Finding the biaxial strain in the (0001) plane that gives BN (P6_3/mmc) its target mean nearest-neighbour distance

For BN (P6_3/mmc), we are looking for the biaxial strain in the (0001) plane that gives a mean nearest-neighbour distance of 1.4179 Å within 0.0030 Å. Each run is a rev-vdW-DF2 calculation in Quantum ESPRESSO 7.5. Runs are only possible at -2.4, -1.2, 0, +1.2 and +2.4 %.

We started at 0 % and got 1.4507 Å. Our current value is too high, and stretching a crystal usually moves its atoms apart. That tells us which side to search, so the next setting was -1.2 %, giving 1.4333 Å.

Following a straight line through the last two runs, the target should be near -2.3 %. At -2.4 %, the nearest setting available, we get 1.4159 Å. We are now within the tolerance of the target, so no further runs are needed. In total the search took three runs.